At which biaxial strain in the (0001) plane does the mean nearest-neighbour distance of PbSb2O6 (P-31m) come to 2.082 Å, within 0.001 Å? I tried to answer this with PET-MAD-S 1.6 calculations in UPET. The settings available to me were limited to -1, 0, +1 and +2 %.

My first run, at 0 %, gives 2.067 Å.

So far the value was too low. It is well established that stretching a crystal usually moves its atoms apart, so the next setting to try was +2 %, and it gave 2.082 Å.

That result lies within the tolerance, so two runs were all it took.